**Search over biaxial strain in the (110) plane for a target mean nearest-neighbour distance in BaSrHf2O6 (I-42m)**

This section follows a search for the biaxial strain in the (110) plane that brings the mean nearest-neighbour distance of BaSrHf2O6 (I-42m) to 2.2397 Å, with a tolerance of 0.0020 Å, based on PBE runs in Quantum ESPRESSO 7.5. Runs are available at -2, -1, 0, +1 and +2 % and at no other settings, which means the setting in question can only be one of these.

The first run, at 0 %, gives 2.2277 Å.

It is known that stretching a crystal usually moves its atoms apart. With the current value too low, this pointed the search toward +1 %, and the run there gave 2.2342 Å.

Drawing a straight line through the two most recent points puts the target at roughly +1.8 %, and the run at +2 %, the nearest available setting, yields 2.2394 Å.

Since the value is within the tolerance, the search ends at this run, having used three runs in total.